# Which of the crystals of space group Cm has the wanted maximum zone-centre phonon frequency without LO shift

Among 14 crystals of space group Cm, we want one with a maximum zone-centre phonon frequency without LO shift of 1197.9 cm⁻¹, give or take 40.0 cm⁻¹. The calculations use PET-OMat-S in UPET and treat one candidate per run.

To guide the choice, here is the mean atomic mass of every candidate, known before the search.

\begin{tabular}{lr}
\hline
candidate & mean atomic mass (u) \\
\hline
Al3In2Sb3As2 & 82.57 \\
Ga3In4Sb4As3 & 98.59 \\
PbBi3 & 208.53 \\
SrMg2Al2 & 38.04 \\
W3Mo5N8 & 71.46 \\
Ga3SbTe5Se & 104.79 \\
SiSn2C3 & 50.26 \\
Sn4Se3S5 & 72.67 \\
Al3B3P2N4 & 19.28 \\
Zr2Zn5Pd5 & 86.79 \\
Al8Sb3As5 & 59.73 \\
SiGe11 & 68.92 \\
NiIr2RuSi8 & 64.07 \\
CrNi10W & 68.56 \\
\hline
\end{tabular}

Earlier results for crystals of space group Cm show that those with a higher mean atomic mass mostly have a lower maximum zone-centre phonon frequency without LO shift. This guides which candidate to try next.

We start with W3Mo5N8, which gives 597.2 cm⁻¹. Since the value is too low, we pick Al3B3P2N4, whose mean atomic mass is lower at 19.28 u. The calculation gives 1176.4 cm⁻¹. This is the crystal the search was looking for.